10 crystals of four elements are candidates. Goal: maximum zone-centre phonon frequency without LO shift 201.69 cm⁻¹ within 20.00 cm⁻¹. The maximum zone-centre phonon frequency without LO shift of each is computed in turn with PET-MAD-S 1.6 in UPET 0.3.1. Known mean atomic mass for all candidates:

| candidate | mean atomic mass (u) |
|---|---|
| Zn5TeSe2S2 (R3m) | 67.66 |
| Mg7Te5SeS (Cm) | 65.65 |
| Sr2VAlO6 (P4/mmm) | 34.92 |
| ZrMoSiC (R3m) | 56.82 |
| LuCuPF (R3m) | 72.12 |
| ZrTi2WSi8 (Amm2) | 49.62 |
| KAgSnF6 (F-43m) | 42.19 |
| Sc2AlInN4 (R3m) | 35.97 |
| In5As2P2N (R3m) | 79.99 |
| CuAuPdSn2 (P3m1) | 120.87 |

Earlier results for crystals of four elements show that those with a higher mean atomic mass mostly have a lower maximum zone-centre phonon frequency without LO shift. This guides the choice of candidates. Candidate 1, LuCuPF: maximum zone-centre phonon frequency without LO shift 343.78 cm⁻¹. Above target. In5As2P2N, whose mean atomic mass is higher at 79.99 u, gives 520.61 cm⁻¹. The result for In5As2P2N moved away from the target, against the rule of thumb. Mean atomic mass is not all that counts. The search continues. A candidate with a higher mean atomic mass should bring the value down. The next one is CuAuPdSn2, whose mean atomic mass is 120.87 u, and it gives 195.00 cm⁻¹. With a target of 201.69 cm⁻¹, this crystal meets the criterion, and no further crystals are needed.